Using PBE in SIESTA, candidates from 12 crystals of three elements are calculated one after another to find an effective electron mass of 0.42 mₑ, within 0.03 mₑ. All calculations start from structures previously relaxed with PBEsol. Each candidate's band gap, known from earlier calculations, appears in the following table.

```
candidate  structure  band gap (eV)
HfGeO4        P2_1/m           4.04
NaLi3Se2        Cmme           1.64
FeSbO3           R3c           1.05
Y2Al3N5         R-3m           0.55
Mg2ZrO4         Imma           3.87
AlGa2P3         P3m1           1.61
Al5B2P7         Imm2           0.87
ZnPdP4            Pc           0.50
ZrHfO4          Pmmn           4.16
ScIn2N3       Cmc2_1           1.69
Na2PtH4       I4/mmm           2.14
Si2PbN4       P2_1/m           0.99
```

Among crystals of three elements, a larger band gap has mostly gone with a larger effective electron mass in earlier results. The choice of candidates follows this trend.

The first candidate is FeSbO3, with an effective electron mass of 5.39 mₑ. This is too high, so a crystal with a smaller band gap is next: ZnPdP4, with 0.50 eV. It gives 0.29 mₑ. Linear estimation from the last two results suggests a band gap of about 0.51 eV. With 0.55 eV, Y2Al3N5 is the nearest candidate left. It yields 0.35 mₑ. Since the result is below the target, the next candidate has a larger band gap. The choice is Al5B2P7 (0.87 eV), which gives 0.35 mₑ. The value lies below the target, so the search turns to a larger band gap and takes Si2PbN4, at 0.99 eV. This gives 0.43 mₑ. With this result, the crystal sought has been found.